We want the biaxial strain in the (010) plane that brings the volume per atom of GeSn3O8 (C2/m) to 12.06 Å³, allowing 0.04 Å³ either way. Calculations with rigid-ion Morse in LAMMPS settle this. Calculations are only available at the following settings: 0, +1.5, +3 and +4.5 %.

The first run, at +3 %, gives 11.77 Å³. So far the result is too low. We know that stretching a crystal usually gives it more volume, and that points the search toward +4.5 %. The run with +4.5 % gave 12.04 Å³. That is within the tolerance, so the search stops here.